# Finding the pressure that gives Sn (diamond) its target volume per atom

We look for the pressure that gives Sn (diamond) a volume per atom of 33.946 Å³, to within 0.070 Å³, using r2SCAN in VASP. The only settings we can calculate are 0, 0.5, 1, 1.5 and 2 GPa.

The run at 0 GPa gives 35.414 Å³.

The current value is too high. Because pressure lowers the volume per atom, the search continues with 0.5 GPa and gets 35.023 Å³.

A straight line through the last two runs reaches the target at about 1.88 GPa. The nearest available setting is 2 GPa, and it gives 33.956 Å³.

That lies close enough to 33.946 Å³, and the search ends after three runs.